We want the biaxial strain in the (001) plane at which AgF (CsCl type) has a strain normal to the plane of -1.265 %, within 0.200 %. To find it, runs are made with LDA in SIESTA 5.4.2. Calculations can be run only at the following settings: -2, -1, +1 and +2 %.

Starting at -2 %, we obtain 2.571 %. The value so far is too high. Since a crystal that is stretched in a plane usually gets thinner across it, the next setting to try is +1 %, which gives -1.143 %. This is within the tolerance of the target, and the search is complete.